Identifying a crystal with a prescribed density of states near the Fermi level among sheets that contain sulfur

Which of 12 sheets that contain sulfur has a density of states near the Fermi level of 0.167 states/eV per atom, within a tolerance of 0.020 states/eV per atom? To answer this, the density of states near the Fermi level of individual candidates is calculated in turn with LDA in CP2K. The following table lists the mean nearest-neighbour distance of the candidates, taken from earlier calculations.

| candidate | form | mean nearest-neighbour distance (Å) |
|---|---|---|
| GeSb2S4 | parallel, S over Sb | 2.6256 |
| VS2 | single layer | 2.3116 |
| Ge2Se3S | single layer | 2.4760 |
| Ga2TeSeS | single layer | 2.5178 |
| V3Se4S2 | single layer | 2.3561 |
| ZrMoS4 | 2 layers | 2.4255 |
| MoS2 | single layer | 2.3862 |
| Sn4Te2SeS5 | single layer | 2.6194 |
| CdSiS3 | single layer | 2.3973 |
| TiSnSe2S2 | 2 layers | 2.4775 |
| VSnS4 | single layer | 2.3784 |
| FeS | single layer | 2.1308 |

For sheets that contain sulfur, previous results suggest that the mean nearest-neighbour distance and the density of states near the Fermi level tend to move in opposite directions: those with a larger mean nearest-neighbour distance mostly have a lower density of states near the Fermi level. This serves as a guide in the present search.

The calculation for GeSb2S4, taken first, gives 0.087 states/eV per atom. This value is too low, so a crystal with a smaller mean nearest-neighbour distance is considered next: Ga2TeSeS, whose mean nearest-neighbour distance is 2.5178 Å. It gives 0.256 states/eV per atom. A straight line through the last two results places the target at a mean nearest-neighbour distance of about 2.5746 Å. Of the remaining candidates, Sn4Te2SeS5 comes nearest, with 2.6194 Å, and it gives 0.173 states/eV per atom. The result matches the target of 0.167 states/eV per atom within the tolerance, so this crystal is identified as the one sought.